**Tuning the minimum optical phonon frequency of Sc2AlInN4 (R-3m) by strain along [0001] under uniaxial stress**

Using VASP with PBEsol, runs at several values of the strain along [0001] under uniaxial stress are made until the minimum optical phonon frequency of Sc2AlInN4 (R-3m) is within 0.70 cm⁻¹ of 111.35 cm⁻¹. Runs are available only at the following settings: -2, -1, 0, +1 and +2 %.

A first run at 0 % yields 118.94 cm⁻¹. Too high so far. To find out which way to move, a second run is done at −1 %, with a result of 122.60 cm⁻¹. Drawing a straight line through the last two results puts the target near +2.1 %. The closest setting on offer is +2 %, and it gives 111.49 cm⁻¹. That is within the tolerance of the target, so the search ends after three runs in total.